How to tune the electron affinity of MgZnBr4 (single layer) through the share of Br replaced by Cl

At which share of Br replaced by Cl does the electron affinity of MgZnBr4 (single layer) reach 3.33 eV? We allow a tolerance of 0.02 eV and find the answer with PBEsol calculations in the unnamed plane-wave code. It helps to know from the start that runs are possible only at 0, 12.5, 75 and 100 % and at no setting in between.

As a starting point we choose 0 %, and the calculation gives 3.57 eV. A value that is too high at an extreme setting narrows the search a good deal: only the settings on one side are left. Following this, we move on to 12.5 %. The calculation gives 3.51 eV. A linear estimate from the last two runs puts the target at about 50 %. The nearest setting we can use is 75 %, which gives 3.33 eV. Because this is within the tolerance, the search is finished after three runs.